Using LDA in SIESTA, we calculate the minimum direct gap of 10 crystals of space group R3m one by one until one reaches 0.657 eV within 0.070 eV. The volume per atom of each candidate is known from earlier calculations:

<table>
<tr><th>candidate</th><th>volume per atom (Å³)</th></tr>
<tr><td>Ga5As3P2</td><td>21.42</td></tr>
<tr><td>Ti2BrN2Cl</td><td>14.75</td></tr>
<tr><td>LiNbO3</td><td>12.04</td></tr>
<tr><td>Hf2BrN2Cl</td><td>16.74</td></tr>
<tr><td>AlInP2</td><td>22.58</td></tr>
<tr><td>GaAlAs2</td><td>22.61</td></tr>
<tr><td>SnPbP2</td><td>29.84</td></tr>
<tr><td>Zr2BrN2Cl</td><td>17.29</td></tr>
<tr><td>ZnInSbTe</td><td>31.07</td></tr>
<tr><td>Si9Ge</td><td>20.18</td></tr>
</table>

Earlier results for crystals of space group R3m show that those with a larger volume per atom mostly have a smaller minimum direct gap. This guides the choice.

Run 1, AlInP2: 1.677 eV. Too high. We move to a larger volume per atom and take SnPbP2 (29.84 Å³), which gives 0.695 eV. That matches the target of 0.657 eV, so this crystal is the one sought. The search ends after two runs.